## Tuning the change in volume per atom of Al2Ga2AsP3 (Pm) by pressure

Target: change in volume per atom of Al2Ga2AsP3 (Pm) equal to -0.69 %, tolerance 0.09 %. Variable: pressure. Method: PET-MAD-S 1.6. Program: UPET. Runs are available only at the following settings: 0.5, 1, 1.5 and 2 GPa.

First run: setting 1 GPa, result -1.27 %. This is below the target. One run does not show in which direction to move, so a second run is made at 0.5 GPa. It gives -0.64 %. This is within the tolerance, and the search ends. Interpolating between the calculated points, -0.69 % corresponds to a setting of about 0.540 GPa.